Target: a volume per atom of 11.29 Å³ for TiSnC2 (R-3m), within 0.02 Å³. Variable: pressure. Method: PBEsol in Quantum ESPRESSO. Only the settings 0, 1.5, 3 and 6 GPa are accessible to the calculations.

The first run, at 0 GPa, gives 11.62 Å³.

So far the result is too high. It is known that pressure lowers the volume per atom. The next setting is therefore 3 GPa, and it yields 11.45 Å³.

The last two runs define a straight line that meets the target at about 5.8 GPa. At 6 GPa, the nearest setting available, the result is 11.30 Å³.

The value is within the tolerance. The search ends.